# Step by step: reaching a chosen density in ZrTiS4 (P-3m1) by changing the biaxial strain in the (0001) plane

Our question is simple to state: what biaxial strain in the (0001) plane brings the density of ZrTiS4 (P-3m1) to 3.88 g/cm³, to within 0.01 g/cm³? Calculations with PBE+D3(BJ) in GPAW will tell us. Runs are available at -2.4, -1.2, 0, +1.2 and +2.4 % and at no other settings.

Our starting point is 0 %, which gives 3.73 g/cm³.

A value that is too low can be corrected with some basic physics: stretching a crystal usually lowers its density. So we move to -1.2 %. This gives 3.81 g/cm³.

From a linear estimate through the last two runs we get about -2.2 %, so we run at the nearest available setting, -2.4 %. It gives 3.88 g/cm³.

This result is close enough to the target, so the search stops after three runs.

Below is the full list of runs from the steps above, kept in the order in which they were made.

| strain (%) | density (g/cm³) |
|---|---|
| 0 | 3.73 |
| -1.2 | 3.81 |
| -2.4 | 3.88 |